Locating the biaxial strain in the (010) plane at which Na2Cu4S3 (C2/m) attains a given mean nearest-neighbour distance

The aim here is to find the biaxial strain in the (010) plane for which Na2Cu4S3 (C2/m) has a mean nearest-neighbour distance of 2.4144 Å, within 0.0020 Å, using r2SCAN calculations in the unnamed code. Runs are limited to -2.4, -1.2, 0, +1.2 and +2.4 %, and no intermediate settings are available.

A first calculation is made at 0 % and gives 2.4024 Å.

So far the value is too low. It is known that stretching a crystal usually moves its atoms apart. The search therefore moves to +1.2 %, which gives 2.4144 Å.

This meets the target: at +1.2 % the value is 2.4144 Å, after two runs in total.